# Heat capacity at 300 K of AlN (wurtzite) as a function of pressure

Task: find the pressure at which AlN (wurtzite) has a heat capacity at 300 K of 14.1 J/(K·mol of atoms), give or take 0.1 J/(K·mol of atoms). Each run uses PBEsol in VASP. We can only run the calculations at 0, 5, 10, 15 and 20 GPa.

At 0 GPa, the starting point, the value is 15.3 J/(K·mol of atoms).

Starting at an extreme setting gave a value that was too high. Only one direction is now open. The next run uses 10 GPa and returns 14.6 J/(K·mol of atoms).

On a straight line through the last two results, the target lies at about 17.1 GPa. At 15 GPa, the nearest available setting, we get 14.4 J/(K·mol of atoms).

From the last two runs, a linear estimate gives roughly 22.5 GPa. The closest setting we can use is 20 GPa. There the value is 14.1 J/(K·mol of atoms).

That is close enough to 14.1 J/(K·mol of atoms). The search stops after four runs.